The question is at which share of Se replaced by S the lattice parameter a of TaCu3Se4 (P-43m) reaches 5.5523 Å, within 0.0090 Å. Calculations with r2SCAN in the unnamed plane-wave code are used to answer it. The accessible settings are limited to 0, 25, 50, 75 and 100 %, and the answer is therefore confined to these values.

Starting at 100 %, the calculation yielded 5.4930 Å. Since the first run already sat at the end of the range and fell short of the target, the only settings left to test are on the opposite side. Setting 75 % was taken next and gave 5.5356 Å.

Since the last step did not go far enough, 50 % was tried next. The result was 5.5794 Å. The target of 5.5523 Å is bracketed by the results for 50 % and 75 %, which are neighbours among the available settings. Both miss the tolerance, so no setting is accepted. The result for 75 % is the closest, at 5.5356 Å. By linear interpolation the target would be reached at about 65 %.